The aim is to find which of 11 crystals that contain nitrogen has a band gap of 1.149 eV, within 0.080 eV. The band gap is calculated for one candidate at a time with LDA in CP2K 2026.2.

The candidates and their volumes per atom, taken from earlier calculations, are as follows.

```
candidate   structure  volume per atom (Å³)
B4PN3           P-43m                 7.120
Ti4ZnPbN2       P-6m2                13.302
GaAl3N4            Pm                10.422
AlIn2PN2           Cm                16.429
Sc3GaIn2N6       P3m1                13.696
YScIn2N4         P3m1                15.169
MgCdPb2N4         I-4                15.262
YAlIn2N4           P1                14.271
AlGa2N3          Immm                 8.892
Sc2InN3          Immm                11.389
YAl2GaN4        P-42m                12.102
```

Previous results for crystals that contain nitrogen show volume per atom and band gap varying in opposite directions in most cases, those with a larger volume per atom having a smaller band gap. This was used to direct the search.

Starting with YScIn2N4, the calculated value is 0.827 eV. Since the result is too low, YAlIn2N4 is chosen next for its smaller volume per atom of 14.271 Å³. Its calculated value is 1.102 eV. As the result lies within the tolerance, the search ended with this crystal.